This entry seeks the biaxial strain in the (10-10) plane at which Zr3CN (R3c) has a mean nearest-neighbour distance of 2.259 Å. A deviation of 0.001 Å is accepted. The runs use LDA in CP2K 2026.2. Runs are available only at the following settings: -1, 0, +1 and +2 %.

A first calculation at 0 % yields 2.246 Å.

It is known that stretching a crystal usually moves its atoms apart. The value reached so far is too low. The next run therefore uses +1 %. Its result is 2.253 Å.

A straight line through the two latest points reaches the target at roughly +1.9 %. The setting +2 % comes closest. The run there gives 2.259 Å.

The tolerance is met. The search is complete after three runs.